The task is to find which of 10 crystals that contain lead comes to a band gap of 4.0 eV, allowing 0.1 eV. The candidates are calculated with HSE06@PBE in GPAW, one at a time. The crystal structures used here had been relaxed beforehand with a different method, PBEsol. The mean atomic mass of each candidate is already known and is listed in the table below.

| candidate | structure | mean atomic mass (u) |
|---|---|---|
| BaPbSe2 | P4/mmm | 126 |
| Pb3Te2Se | P-3m1 | 159 |
| Cs2Pb2Br3Cl3 | Pmm2 | 103 |
| Pb3Se2S | I4/mmm | 135 |
| CaPb3S4 | Pm-3m | 99 |
| NbInPb2O6 | Amm2 | 72 |
| Hf2SiPbO8 | P3m1 | 60 |
| NaTlPb2I6 | P4/mmm | 140 |
| Ba2HfPbO6 | Fm-3m | 76 |
| ZnPbPF | P4/nmm | 81 |

For crystals that contain lead, previous calculations suggest that a higher mean atomic mass usually goes together with a smaller value of the band gap. The search made use of this trend.

The first calculation is for BaPbSe2 and gives 1.5 eV. Since the result is below the target, a crystal with a lower mean atomic mass is chosen next. This is NbInPb2O6, whose mean atomic mass is 72 u, and it gives 4.0 eV. With this value inside the tolerance, this crystal is the one that was looked for.